We want to know at which biaxial strain in the (001) plane the mean nearest-neighbour distance of Al3In2CuO8 (Cm) reaches 1.897 Å, within 0.001 Å. We answer this with SevenNet-l3i5 calculations in SevenNet 0.13.0. Runs are available at -1.6, -0.8, 0, +0.8 and +1.6 % and at no other settings.

The search opens with a run at 0 %, which gives 1.901 Å.
The value obtained so far is too high. Since stretching a crystal usually moves its atoms apart, the next run uses -0.8 %, which gives 1.897 Å.
That is within the tolerance, and the search stops here, after two runs in total.